**Among crystals that contain aluminium: which crystal has the band gap we need**

Our candidates are 13 crystals that contain aluminium. The goal is a band gap of 6.140 eV, within 0.200 eV. Each calculation uses LDA in SIESTA 5.4.2 and covers one crystal. Before these calculations, the structures had been relaxed with PBEsol. The mean atomic mass is already known for every candidate. Here it is:

```json
[
  {"candidate": "Ti3Al2Ni3 (Pm)", "mean atomic mass (u)": 47},
  {"candidate": "Y2Sc4AlGaN8 (Cmmm)", "mean atomic mass (u)": 35},
  {"candidate": "MnAlNiAu (Pmmm)", "mean atomic mass (u)": 84},
  {"candidate": "Al2In2SbAsP2 (Pm)", "mean atomic mass (u)": 68},
  {"candidate": "AlCuIr (P3m1)", "mean atomic mass (u)": 94},
  {"candidate": "NbAlN2 (P-6)", "mean atomic mass (u)": 37},
  {"candidate": "Al2GaBP4 (Cm)", "mean atomic mass (u)": 32},
  {"candidate": "AlGaSbP (R3m)", "mean atomic mass (u)": 62},
  {"candidate": "Al2O3 (R-3c)", "mean atomic mass (u)": 20},
  {"candidate": "Al3Ga2In3N8 (Cm)", "mean atomic mass (u)": 42},
  {"candidate": "AlGaB2N4 (P3m1)", "mean atomic mass (u)": 22},
  {"candidate": "Sc2AlInN4 (R-3m)", "mean atomic mass (u)": 36},
  {"candidate": "Li2AlGaO4 (C2/m)", "mean atomic mass (u)": 22}
]
```

Earlier results for crystals that contain aluminium link the two properties the opposite way: a higher mean atomic mass mostly comes with a smaller band gap. This holds for crystals that contain aluminium, and we use it to guide the choice.

1. First up is AlCuIr, with a band gap of 0.000 eV.
2. The result is too low. We move to a lower mean atomic mass and take AlGaB2N4 (22 u). It gives 3.106 eV.
3. This is too low, so we go to a crystal with a lower mean atomic mass. That is Al2O3, with 20 u. Its result is 6.121 eV.

So the search ends here, after three runs. This is the crystal we wanted.